There are 13 crystals that contain iodine to choose from. We want one with an effective hole mass of 1.2 mₑ, give or take 0.1 mₑ. We calculate one candidate at a time with r2SCAN in VASP.

Earlier calculations give the band gap for each candidate. They are listed in the table below.

| candidate | structure | band gap (eV) |
|---|---|---|
| TlPbI2Br | Pmmm | 1.3 |
| CsSnIBrCl | Pmm2 | 0.7 |
| BiSeI | Pnma | 1.9 |
| Cs2Pb2IBr5 | I4/mmm | 1.9 |
| LiI | rock salt | 5.1 |
| Ca4CI4 | I4/mmm | 0.3 |
| RbI | rock salt | 4.4 |
| Sr2ICl3 | P-6m2 | 3.5 |
| Ca4IBr7 | Cm | 4.5 |
| Rb2Au2ICl5 | P1 | 0.6 |
| Cs2HI | P4/mbm | 3.3 |
| Cs2AgBiI2Br4 | I4/mmm | 1.3 |
| TlCdI3 | Cmcm | 2.5 |

The choice was guided by earlier results for crystals that contain iodine. In that group, those with a larger band gap mostly have a larger effective hole mass. Our first candidate is Ca4IBr7, with a calculated effective hole mass of 1.7 mₑ. Since the result is too high, we look for a smaller band gap. Sr2ICl3 has 3.5 eV. Its result is 2.2 mₑ. With Sr2ICl3, we got further from the target. This does not fit the rule of thumb. The band gap is only part of the story. The search continues. Since the result is too high, we look for a smaller band gap. BiSeI has 1.9 eV. Its result is 1.2 mₑ. That matches the target of 1.2 mₑ within the tolerance. The search ends with this crystal.